The goal is to find the pressure that brings the lattice parameter a of Na2Te (antifluorite) to 6.839 Å, with a tolerance of 0.020 Å. Each run is a PBE calculation in VASP. In this exercise, calculations are limited to 0, 2, 4 and 6 GPa.

The first run, at 0 GPa, gives 7.318 Å.

So far the value is too high. Since pressure usually shortens the lattice parameters, the next run uses 2 GPa, which gives 7.114 Å.

Drawing a straight line through the last two results, we expect the target at about 4.7 GPa. We run at the closest available setting, 4 GPa, and get 6.964 Å.

From a straight line through the last two points, the target should lie near 5.7 GPa. The closest setting we can use is 6 GPa, and there the result is 6.847 Å.

That meets the target of 6.839 Å within the tolerance, and the search ends.